At what biaxial strain in the (11-20) plane does the volume per atom of Li8HfO6 (R-3) reach 8.80 Å³, within 0.03 Å³? Calculations with PBEsol in Quantum ESPRESSO answer this. The choice of setting is limited to -2.4, -1.2, 0, +1.2 and +2.4 %.

The first run, at 0 %, gives 8.75 Å³. So far the result is too low. We know that stretching a crystal usually gives it more volume. That points to +2.4 %, which gives 9.04 Å³.

The target is crossed somewhere between 0 % and +2.4 %. A run at +1.2 % gives 8.89 Å³. Between 0 % and +1.2 % there is no further setting to try. Their results enclose 8.80 Å³ but lie outside the tolerance. 0 % comes closest, with 8.75 Å³. Interpolating gives roughly +0.4 %.